# Finding the biaxial strain in its plane that gives TlI (single layer) a chosen band gap

The question here is at which biaxial strain in its plane the band gap of TlI (single layer) reaches 3.368 eV, within 0.009 eV. I answered it with r2SCAN calculations in VASP 6.6.1. Results can be computed for 0, +1.5, +3 and +4.5 %, but not for any other setting.

The first calculation is at 0 %. The result is 3.190 eV.

The first result, taken at the outermost setting, was under the target. The search can only move one way from there, so +1.5 % followed, giving 3.262 eV.

The result is closer to the target, but not close enough. I continued in the same direction to +4.5 %. There the result is 3.370 eV.

The target of 3.368 eV is met within the tolerance. The search took three runs.